This brief looks among 15 crystals of two elements for one with a Debye temperature of 328 K, with a tolerance of 20 K. Runs use PBEsol in the unnamed code, one candidate at a time.

Known volumes per atom from earlier calculations, one per candidate:

| candidate | volume per atom (Å³) |
|---|---|
| ScAs (rock salt) | 19.8 |
| ScS (NiAs type) | 17.4 |
| FeF2 (rutile) | 11.8 |
| NbC (NiAs type) | 11.0 |
| Ta3Nb (P4/mmm) | 17.6 |
| RhRu (P4/mmm) | 13.4 |
| ThAl3 (P6_3/mmc) | 20.8 |
| WO3 (P4/nmm) | 13.9 |
| PaSb2 (P4/nmm) | 26.3 |
| CdTe (wurtzite) | 34.2 |
| TiO2 (P2_1/c) | 9.5 |
| GeO2 (rutile) | 9.4 |
| Al2Ru (Fddd) | 13.7 |
| YS2 (C2/m) | 22.1 |
| IrO2 (I4_1/amd) | 12.0 |

Guide for the choice: in earlier results for crystals of two elements, crystals with a larger volume per atom have mostly had a lower Debye temperature. My first run is for CdTe. The Debye temperature is 158 K. The result is below the target. Next is PaSb2, whose volume per atom is smaller at 26.3 Å³. It gives 238 K. The linear estimate from the last two runs is a volume per atom near 17.4 Å³. The closest remaining candidate is ScS, at 17.4 Å³. It gives 549 K. From a straight line through the two latest results, the target lies near a volume per atom of 23.7 Å³. YS2, with 22.1 Å³, is closest and gives 335 K. The result is close enough to 328 K. I take this crystal as the answer.